This entry tracks a search for the share of S replaced by Se that brings the mean nearest-neighbour distance of CdS (zinc blende) to 2.62 Å, within 0.01 Å, using Stillinger-Weber calculations in LAMMPS. Bear in mind that we can only look at 0, 25, 50, 75 and 100 %, since those are the settings for which runs can be done here.

At 50 %, the starting point, the result is 2.56 Å. This falls short of the target, but a single run cannot tell which way to go. A second run at 75 % gives 2.57 Å. That moved toward the target without reaching it. Going further, to 100 %, gives 2.62 Å. The search is finished: the result lies within the tolerance, reached in three runs.